Among 11 crystals with the rock-salt structure, we look for a shear modulus of 37 GPa, within 5 GPa. One candidate at a time, AM05 calculations in Quantum ESPRESSO 7.5 give the shear modulus. Earlier calculations give the volume per atom for every candidate, as the following table shows.

<table>
<tr><th>candidate</th><th>volume per atom (Å³)</th></tr>
<tr><td>InN</td><td>12.603</td></tr>
<tr><td>ScSb</td><td>24.430</td></tr>
<tr><td>TaN</td><td>10.447</td></tr>
<tr><td>SrO</td><td>16.931</td></tr>
<tr><td>SnTe</td><td>31.253</td></tr>
<tr><td>ScN</td><td>11.170</td></tr>
<tr><td>SnSe</td><td>26.377</td></tr>
<tr><td>TaC</td><td>10.921</td></tr>
<tr><td>ScSe</td><td>19.656</td></tr>
<tr><td>CdO</td><td>13.106</td></tr>
<tr><td>ScS</td><td>17.045</td></tr>
</table>

Earlier results for crystals with the rock-salt structure show that those with a larger volume per atom mostly have a lower shear modulus. We use this to guide the choice.

First comes InN, with a result of 102 GPa. We need a lower result, so we take ScSe, with a larger volume per atom of 19.656 Å³. The calculation gives 43 GPa. Too high, so we pick ScSb, with a larger volume per atom of 24.430 Å³, and get 37 GPa. This is the crystal we look for, and no further candidates are needed.